### Volume per atom of ZrSe2 (CdI2 type) as a function of strain along [1-100] under uniaxial stress

Calculations with PBE+D3(BJ) in VASP are used to find the strain along [1-100] under uniaxial stress that gives ZrSe2 (CdI2 type) a volume per atom of 24.69 Å³, with a tolerance of 0.03 Å³. Runs are available at -2, -1, 0, +1 and +2 % and at no intermediate or further settings.

Starting at 0 %, the calculated value is 24.37 Å³. So far the result is too low. From physics, stretching a crystal usually gives it more volume. Accordingly, +2 % was run next, and it gave 24.68 Å³. At +2 %, the result of 24.68 Å³ meets the target of 24.69 Å³. In total two runs were needed.